For ZnGaAsS (R3m), I want to know at which biaxial strain in the (0001) plane the density equals 4.59 g/cm³ to within 0.01 g/cm³. I run UPET with PET-MAD-S 1.6 at a series of settings to find out. For this question I am limited to the settings -1.6, -0.8, 0, +0.8 and +1.6 %, and I cannot place runs between them.

At 0 % I get 4.70 g/cm³. The value so far was too high. Since stretching a crystal usually lowers its density, I moved to +1.6 %, on the side this points to, and obtained 4.59 g/cm³. With 4.59 g/cm³ at +1.6 %, the target of 4.59 g/cm³ is met. In all I made two runs.